For CuPt3 (Pmmm), the strain along [001] under uniaxial stress giving a volume per atom of 14.762 Å³ (within 0.010 Å³) is determined by MACE-MPA-0 calculations in MACE. The available settings are limited to -2.4, -1.2, 0, +1.2 and +2.4 %.

At 0 %, the first run yields 14.809 Å³. The value so far is too high. Since stretching a crystal usually gives it more volume, the next setting is −2.4 %, which gives 14.697 Å³. A straight line through the two latest results meets the target near −1.0 %, so −1.2 % is run next. It gives 14.756 Å³. The result meets the target of 14.762 Å³ within tolerance, so the search stops here, after three runs.